### Candidates among crystals that contain cobalt for a wanted net spin moment per atom

I looked for a net spin moment per atom of 0.465 μB, within 0.020 μB, among 8 crystals that contain cobalt. Each candidate was calculated in turn, using r2SCAN in VASP 6.6.1. The structures were relaxed first, with PBEsol. These calculations used them as they were. Here is the density of states near the Fermi level of each candidate from earlier calculations.

```
candidate           DOS within 0.2 eV of the Fermi level (states/eV per atom)
Co3PdB2 (Fmm2)                                                            0.7
AlCoCu2 (P4mm)                                                            0.5
CoNi2Ag3 (Cm)                                                             0.7
CoNi (Fd-3m)                                                              0.9
Co3MoGe4 (R3)                                                             0.5
LaCoAuGe2 (I-4m2)                                                         0.3
Fe2CoCuB4 (Imm2)                                                          0.4
Ti3Ta2Co4Cu (P4mm)                                                        0.6
```

The choice follows a trend seen for crystals that contain cobalt: where the density of states near the Fermi level is higher, the net spin moment per atom is mostly larger too. I started with Fe2CoCuB4, which gave 0.279 μB. The value was too low, so the next candidate needed a higher density of states near the Fermi level. AlCoCu2 has 0.5 states/eV per atom. Its result was 0.203 μB. The rule of thumb failed for AlCoCu2. Its result moved away from the target, so density of states near the Fermi level doesn't decide everything. The search went on. Since the value is too low, the next candidate is Ti3Ta2Co4Cu, with a higher density of states near the Fermi level of 0.6 states/eV per atom. Its result is 0.472 μB. This one fits, so I stopped here.